Calculations with PBE in the unnamed plane-wave code were made, one candidate at a time, to find which of 9 crystals of space group Cm that contain carbon had a Young's modulus of 263.47 GPa within 10.00 GPa.

The table below lists the formation energy of each candidate, taken from earlier calculations.

| candidate | formation energy (eV/atom) |
|---|---|
| Ag4GeCS6 | −0.021 |
| Li4GeCS6 | −0.663 |
| Si5Sn2C | 0.378 |
| Si6GeSn2C3 | 0.358 |
| Si10SnC | 0.201 |
| Si2SnC3 | 0.207 |
| SiGe2Sn3C6 | 0.558 |
| Si6Ge2SnC3 | 0.368 |
| Si2GeSn3C6 | 0.479 |

Earlier results for crystals of space group Cm that contain carbon showed that those with a higher formation energy mostly had a higher Young's modulus. This guided the choice of candidates. Ag4GeCS6 came first and gave a Young's modulus of 19.29 GPa. This was too low, so a crystal with a higher formation energy came next: SiGe2Sn3C6, whose formation energy was 0.558 eV/atom. It gave 259.53 GPa. This crystal met the target within the tolerance, so the search ended here.